Using rev-vdW-DF2 in VASP, we calculate the mean nearest-neighbour distance of 11 crystals of space group R3 one at a time until one reaches 2.60 Å, within 0.03 Å. The following table gives the mean atomic mass, already available for all candidates.

```
candidate,mean atomic mass (u)
ZrTiPtSe6,89.78
NbSn2BiO6,63.53
PtMoSnSe6,98.17
ZrHfPtSe6,104.29
VFeBr6,73.28
Mo2GePbTe6,123.73
CrCoBr3Cl3,57.12
CrRuBr3Cl3,62.39
TiPtMoSe6,90.30
GeSn3O6,52.48
SnPbI6,135.91
```

The choice of candidates is guided by earlier results for crystals of space group R3, in which a higher mean atomic mass usually came with a larger mean nearest-neighbour distance.

1. Starting with SnPbI6, we obtain a mean nearest-neighbour distance of 2.96 Å.
2. Being above the target, this result leads us to PtMoSnSe6, which has a lower mean atomic mass of 98.17 u. The calculation returns 2.56 Å.
3. From a linear estimate based on the last two results, the target should lie at a mean atomic mass near 101.94 u. The nearest remaining candidate, ZrHfPtSe6 at 104.29 u, gives 2.60 Å.

That crystal meets the target within the tolerance, so the search concludes here, having taken three runs.